The target for Si (diamond) is a Poisson's ratio of 0.210, within 0.002. The setting to find is the biaxial strain in the (001) plane, and PBEsol calculations in Quantum ESPRESSO are used for it. Calculations can be done at -1, 0, +1 and +2 % and at no other setting.

The first run, at 0 %, gives 0.231. That is too high. One run alone does not tell which way to go, so the next is at +2 %. It gives 0.211. That matches 0.210 within the tolerance, so no more runs are needed.